The biaxial strain in the (11-20) plane at which the mean nearest-neighbour distance of Zr2WMo3N6 (P3m1) reaches 2.207 Å, within 0.002 Å, is sought here by calculations with PET-OMat-S in UPET. The settings considered here are restricted to -2, -1, 0, +1 and +2 %.

The first run, at 0 %, yields 2.199 Å. It is known that stretching a crystal usually moves its atoms apart. With the current value too low, the calculation was therefore repeated at +1 %, which yielded 2.206 Å. With this value, the target of 2.207 Å is met within the tolerance, so the search was ended after two runs.